A target density among crystals that contain germanium

Which of 8 crystals that contain germanium has a density of 4.17 g/cm³, within 0.08 g/cm³? We calculated the density for one candidate at a time with rev-vdW-DF2 in CP2K 2026.2. The table lists the known mean atomic mass of every candidate.

| candidate | structure | mean atomic mass (u) |
|---|---|---|
| CsGeI3 | cubic perovskite | 117 |
| Ge2Sn2TeSe3 | Pm | 93 |
| Ge2Sb2S5 | Cm | 61 |
| SiGeP2 | R3m | 41 |
| Ge2SnSb2Se6 | R3m | 89 |
| GeSiC2 | P-6m2 | 31 |
| Si5GeC4 | I-4 | 26 |
| Ta2Si4Ge3C3 | P3m1 | 61 |

Earlier results for crystals that contain germanium suggest that the density is mostly higher where the mean atomic mass is higher, and the search uses this as a guide. The search starts with Si5GeC4, giving 3.55 g/cm³. Since the value falls short, we chose SiGeP2, with a higher mean atomic mass of 41 u, and obtained 2.88 g/cm³. With SiGeP2 the result drifted away from the target, against expectation from the mean atomic mass. So the mean atomic mass is not all that counts, and we went on. Since the value falls short, we chose Ge2Sb2S5, with a higher mean atomic mass of 61 u, and obtained 4.16 g/cm³. So this is the one, and the search is complete after three runs.